Calculations with PBE in VASP 6.6.1 are used to establish the share of In replaced by Ga that gives InP (zinc blende) a shear modulus of 52.69 GPa, to within 1.00 GPa. Only the settings 0, 25, 50, 75 and 100 % can be used for runs.

The first run, at 50 %, gives 39.20 GPa. This is too low. Since one run does not show which direction to take, a second run is made at 75 %, giving 44.34 GPa. The result moved toward the target without reaching it. Continuing to 100 % gives 52.08 GPa. The target of 52.69 GPa is thus reached within the tolerance, and the search ends here.

The runs described above are listed below in the order in which they were carried out.

```
share replaced (%),shear modulus (GPa)
50,39.20
75,44.34
100,52.08
```